## Finding the share of Ca replaced by Mg at which CaF2 (fluorite) reaches a target lattice parameter a

Target: a lattice parameter a of 5.0157 Å (tolerance 0.0300 Å) for CaF2 (fluorite), to be reached by adjusting the share of Ca replaced by Mg. Method PBE, code GPAW 26.7.0. No settings other than 0, 25, 50, 75 and 100 % can be run.

At 0 %, the result is 5.5139 Å. Because the first run sat at the edge of the range and its value was too high, the search can only move in one direction. 50 % is next and yields 5.2675 Å. Still short of the target in the same direction, so the next run is at 100 %. It gives 4.9955 Å. This matches the target within tolerance. Three runs in total. For exactly 5.0157 Å, interpolation between the runs gives about 96.3 %.